Finding the pressure at which ScAlIn4N6 (P3m1) reaches a target band gap

We want to know at which pressure the band gap of ScAlIn4N6 (P3m1) comes to 1.061 eV, allowing 0.010 eV either way. LDA calculations in CP2K will tell us. The settings you can choose from are 0, 5, 10, 15 and 20 GPa, and nothing in between can be run.

Our first run is at 0 GPa. The result is 0.782 eV. Our first run sat at the end of the range of settings, and its value came out too low. Only settings on one side remain, so we try 10 GPa next, which gives 0.953 eV.

From a straight line through the last two points, the target should lie near 16.3 GPa. The closest setting we can use is 15 GPa, and there the result is 1.012 eV. Drawing a straight line through the last two results, we expect the target at about 19.2 GPa. We run at the closest available setting, 20 GPa, and get 1.061 eV. This is within the tolerance, so the search ends here.